At which biaxial strain in the (010) plane does Cr2MoSi6 (C222) reach a density of 5.587 g/cm³, to within 0.006 g/cm³? This is settled by PBEsol calculations run in GPAW. Only -0.5, 0, +0.5 and +1 % are available as settings for the runs.

Starting point 0 % yields 5.547 g/cm³. Result too low at this point. It is known that stretching a crystal usually lowers its density. Following that, -0.5 % was tried and gave 5.589 g/cm³. Close enough to 5.587 g/cm³. Done after two runs.